## Strain along [100] under uniaxial stress needed for a given volume per atom in Ti4Nb4Si5Ge3 (Pm)

At which strain along [100] under uniaxial stress does Ti4Nb4Si5Ge3 (Pm) reach a volume per atom of 16.05 Å³, within 0.01 Å³? Runs with PET-OMat-S in UPET answer this. We can compute at -1.5, -0.75, 0, +0.75 and +1.5 %, and at no setting in between.

First run at +1.5 % gives 16.07 Å³. As stretching a crystal usually gives it more volume, a value that is too high calls for a step toward +0.75 %. That run gives 16.04 Å³.

Close enough to the target of 16.05 Å³. Search finished. For exactly 16.05 Å³, interpolation gives about +1.000 %.